This section finds the share of Sr replaced by Ca at which the mean nearest-neighbour distance of Sr2HfSnO6 (I4/m) comes to 2.186 Å, within 0.002 Å, using calculations with MACE-MPA-0 in MACE. Calculations are available only at 0, 25, 50, 75 and 100 %.

At 100 %, the first calculation gives 2.149 Å. At the first setting, which lies at the edge of the range, the value was too low. The search continues on the only side left, with 75 %, and the result is 2.155 Å. The direction was right, but the step was too short. A run at 25 %, further along, gives 2.173 Å. The last step helped but fell short, so 0 %, further on, comes next. It yields 2.186 Å. Since the value is now within the tolerance, no further runs are needed. The search took four runs in all.